**The formation energy of crystals that contain molybdenum: looking for a match**

Which of 12 crystals that contain molybdenum has a formation energy of −1.0180 eV/atom, within 0.0400 eV/atom? We calculate the formation energy with SOGGA11 in VASP, one candidate at a time.

The table below gives the volume per atom for each candidate, taken from earlier calculations.

| candidate | structure | volume per atom (Å³) |
|---|---|---|
| TaMo7 | P4/mmm | 15.9 |
| Al2WMo5 | P-4m2 | 15.2 |
| Mo3P2 | P4/mbm | 14.3 |
| Ga2Mo3 | P4/mbm | 15.5 |
| V3MoN4 | P-6m2 | 9.0 |
| Ti3MoN4 | P-6m2 | 9.8 |
| Al2RuMo5 | P-4m2 | 14.9 |
| Ta3MoN4 | P-6m2 | 10.6 |
| VMo7 | P4/mmm | 15.3 |
| W3MoN4 | P-6m2 | 10.1 |
| Al2Mo3 | P4/mbm | 15.3 |
| VAl2Mo5 | P-4m2 | 15.0 |

When choosing among crystals that contain molybdenum, it helps that a larger volume per atom has mostly gone with a higher formation energy in earlier results for such crystals. We let this guide the search.

Starting with W3MoN4, we find a formation energy of −0.2404 eV/atom.

Too high. The next candidate should have a smaller volume per atom, so we pick V3MoN4, with 9.0 Å³, and get −1.0249 eV/atom.

That makes this crystal the one we wanted, and the search is done.